Calculations with PET-OMat-S in UPET 0.3.1 are run on 14 crystals that contain silver in turn. The aim is an elastic constant C12 of 20.1 GPa. The tolerance is 4.0 GPa.

The following table lists the formation energy of each candidate. These values come from earlier calculations.

| candidate | structure | formation energy (eV/atom) |
|---|---|---|
| Ti2Nb2Cu5Ag | P4mm | 0.038 |
| Li5AlAgSn | R3m | −0.265 |
| Co3NiCu3Ag | P-6m2 | 0.222 |
| Ag5Pd3 | I4/mmm | −0.067 |
| Al2NiAgSn2 | P-6m2 | 0.079 |
| Ti3Ag5 | P4/mmm | 0.068 |
| Zr2AgC | P6_3/mmc | −0.501 |
| InAgAuPd | P3m1 | −0.112 |
| AgAu3Pd | P3m1 | 0.090 |
| Rb5AgSe3 | P-62m | −0.846 |
| Ag2Au3Bi | R32 | 0.018 |
| Al2Cu2Ag | R-3m | −0.038 |
| CuAgBr2 | R3m | −0.392 |
| ZnAg2SiSe4 | I-4 | −0.390 |

In earlier results for crystals that contain silver, the formation energy and the elastic constant C12 mostly rise together. Candidates with a higher formation energy are therefore expected to have a higher elastic constant C12. This guides the choice.

The first candidate is ZnAg2SiSe4. Its elastic constant C12 comes out as 44.7 GPa.

The result lies above the target. The search moves to a lower formation energy. The next candidate is CuAgBr2, with −0.392 eV/atom. It yields 25.6 GPa.

This result is too high. The next candidate therefore has a lower formation energy. It is Zr2AgC, with a formation energy of −0.501 eV/atom. Its result is 76.0 GPa.

The rule of thumb fails for Zr2AgC, whose result moved away from the target. This shows that the formation energy does not explain everything. The search proceeds. Since the value is too high, the next crystal needs a lower formation energy. Rb5AgSe3 has a formation energy of −0.846 eV/atom. Its calculated value is 18.2 GPa.

This crystal meets the tolerance. The search among candidates is complete.